The target is a lattice thermal conductivity at 300 K of 20.54 W/(m K), within 0.90 W/(m K). The candidates are 12 crystals that contain arsenic. Each is calculated in turn with PBEsol in VASP. The Debye temperature of every candidate is known from earlier calculations. It is shown below.

| candidate | structure | elastic Debye temperature (K) |
|---|---|---|
| Ga4AsP3 | P-43m | 404.0 |
| NaZnAs | P4/nmm | 278.6 |
| AlIn2As3 | I-4m2 | 271.6 |
| Ga2AsP | P-4m2 | 377.9 |
| Al4Sb3As | Amm2 | 299.2 |
| AlIn4As5 | R3m | 255.4 |
| AlIn2AsP2 | I-4m2 | 313.7 |
| AlInAs2 | P-4m2 | 293.1 |
| Al3B2As3P2 | R3m | 485.1 |
| Al3InSb2As2 | P-4m2 | 286.6 |
| ZrCoAs | half-Heusler | 444.8 |
| BAsO4 | I-4 | 489.3 |

For crystals that contain arsenic, Debye temperatures and lattice thermal conductivities at 300 K mostly rise together in earlier results. So a higher Debye temperature points to a higher lattice thermal conductivity at 300 K. The choice follows this rule.

The first calculation is for Ga2AsP. It yields 38.01 W/(m K). The value is too high. We choose AlIn4As5, whose Debye temperature is lower, at 255.4 K. It returns 15.26 W/(m K). A straight line through the last two results puts the target at a Debye temperature of about 283.8 K. Among those left, Al3InSb2As2 comes nearest, at 286.6 K. It gives 20.29 W/(m K). 20.29 W/(m K) is close enough to 20.54 W/(m K). So Al3InSb2As2 is the answer, found after three runs.